## Candidates for a given Young's modulus from crystals of space group P-6m2 that contain nitrogen

Among 10 crystals of space group P-6m2 that contain nitrogen, which one has a Young's modulus of 306 GPa? The tolerance is 7 GPa. Candidates are calculated one after another with MACE-MPA-0 in MACE 0.3.16. The volume per atom of each candidate is known from earlier calculations. The values are listed below.

```
candidate  volume per atom (Å³)
Zr2TaNbN4                  11.4
VCrMo2N4                    9.3
TiNb3C2N2                  10.8
TiNb4C2N3                  11.1
ZrVN2                      10.4
TiMo2N3                     9.9
NbCrMo2N4                   9.9
TaMo3N4                    10.3
TaCrMo2N4                   9.9
Nb3CN2                     11.2
```

Earlier results for crystals of space group P-6m2 that contain nitrogen show that those with a larger volume per atom mostly have a lower Young's modulus. This trend guides the choice of candidates.

First, TaCrMo2N4 is calculated. The result is 415 GPa. The value is above the target. The next candidate needs a larger volume per atom. TiNb4C2N3 has 11.1 Å³ and gives 306 GPa. The target is reached with TiNb4C2N3, at 306 GPa. This took two runs.